**Search over biaxial strain in its plane for a target minimum optical phonon frequency in NbS2 (single layer)**

Goal: a minimum optical phonon frequency of 149.89 cm⁻¹ (within 2.00 cm⁻¹) for NbS2 (single layer), reached by changing the biaxial strain in its plane. Calculations were done with MACE-MPA-0 in MACE. Calculations could be set up at 0, +1.5, +3 and +6 % and at no other settings.

The search began at 0 %. The result was 182.48 cm⁻¹. After the first run at the end of the range gave too high a value, the only settings left were on one side of it. We ran +1.5 % next. The result was 172.95 cm⁻¹. The last two runs, joined by a straight line, pointed to about +5.1 %. The next run was at +6 %, the nearest available setting, and gave 150.67 cm⁻¹. That result met the target of 149.89 cm⁻¹, and no further runs were made.

The following table lists the runs in the order in which they were done.

| strain (%) | min. optical phonon at Γ (cm⁻¹) |
|---|---|
| 0 | 182.48 |
| 1.5 | 172.95 |
| 6 | 150.67 |